**On the biaxial strain in the (10-10) plane needed for a given volume per atom in AlSb (wurtzite)**

To find the biaxial strain in the (10-10) plane that brings the volume per atom of AlSb (wurtzite) to 31.1 Å³ within 0.1 Å³, runs with PET-OMat-S in UPET are made at several settings. Runs could be performed at -2, -1, 0, +1 and +2 % and at no other settings.

Starting at 0 %, the value obtained is 30.2 Å³. Here the value was too low, and stretching a crystal usually gives it more volume. The next setting chosen on that basis was +2 %, giving 31.1 Å³. The result falls within the tolerance, which concluded the search.